# A crystal of required minimum direct gap, sought among crystals that contain bromine

Which of 12 crystals that contain bromine has a minimum direct gap of 6.6 eV, within 0.1 eV? The minimum direct gap is calculated for one candidate at a time with PBE0 in PySCF. Structural relaxation had been carried out earlier with PBE. The mean atomic mass of each candidate is already known and is listed below.

| candidate | structure | mean atomic mass (u) |
|---|---|---|
| SnIBr | P4/nmm | 108.50 |
| InBr | CsCl type | 97.36 |
| RbKIBr | P4/mmm | 82.84 |
| TlBr | CsCl type | 142.14 |
| Cs3BrCl2 | Immm | 91.59 |
| CsBr | rock salt | 106.41 |
| RbBr | rock salt | 82.69 |
| KBr | rock salt | 59.50 |
| PbIBr | P4/nmm | 138.00 |
| CsBr | CsCl type | 106.41 |
| K3BrCl2 | Immm | 44.68 |
| K3BrCl2 | P-3m1 | 44.68 |

For crystals that contain bromine, earlier calculations indicate that the minimum direct gap is mostly smaller where the mean atomic mass is higher. The selection of candidates follows this trend.

For RbBr, the first candidate, the minimum direct gap comes out at 6.1 eV. The result falls short of the target. The next candidate is therefore KBr, whose mean atomic mass is lower at 59.50 u, and it yields 6.3 eV. The value lies below the target, so K3BrCl2 (Immm), whose mean atomic mass of 44.68 u is lower, is calculated next, giving 6.6 eV. As the value meets the target of 6.6 eV within the tolerance, the search ends with this crystal.